Using revPBE+D3(BJ) in SIESTA, we look for the strain along [111] under uniaxial stress at which ZnAl2O4 (spinel) reaches a minimum direct gap of 4.03 eV, allowing 0.01 eV either way. We relaxed the structures with PBEsol first and then ran the calculations on them. Only a fixed set of settings is available for runs, namely 0, +0.75, +1.5 and +2.25 %.

At 0 %, the first calculation gives 4.22 eV. The first run already used the setting at one end of the range, and the result came out too high. That leaves only the settings on one side, so the next run uses +1.5 %, which gives 4.10 eV.

The last two runs, joined by a straight line, point to about +2.37 %. So we take +2.25 %, the closest available setting, which gives 4.03 eV. That lands within the tolerance, so we are done after three runs.

Here are all the runs described above, in the order we did them:

| strain (%) | minimum direct gap (eV) |
|---|---|
| 0 | 4.22 |
| 1.5 | 4.10 |
| 2.25 | 4.03 |